The formation energy of crystals of space group P6_222 and the search for a given value

The question was which of 11 crystals of space group P6_222 has a formation energy of -0.492 eV/atom, within 0.100 eV/atom. The formation energy had to be calculated with LDA in GPAW 26.7.0 for one candidate at a time.

Earlier calculations provide the mean nearest-neighbour distance for all of the candidates, which I list here.

| candidate | mean nearest-neighbour distance (Å) |
|---|---|
| WAs2 | 2.68 |
| WSi2 | 2.55 |
| TaSi2 | 2.55 |
| TiO2 | 1.79 |
| GeO2 | 1.74 |
| WGe2 | 2.62 |
| SiO2 | 1.61 |
| Al2W | 2.62 |
| MoSi2 | 2.54 |
| SnO2 | 1.91 |
| CO2 | 1.38 |

To choose the next candidate, I relied on earlier results for crystals of space group P6_222: those with a larger mean nearest-neighbour distance mostly show a higher formation energy. The first candidate was WAs2, for which the formation energy came out as 0.311 eV/atom. To bring the value down, the next crystal needed a smaller mean nearest-neighbour distance. I took MoSi2, with 2.54 Å, and the result was -0.552 eV/atom. That result identifies the crystal I was looking for, and no further candidates were examined.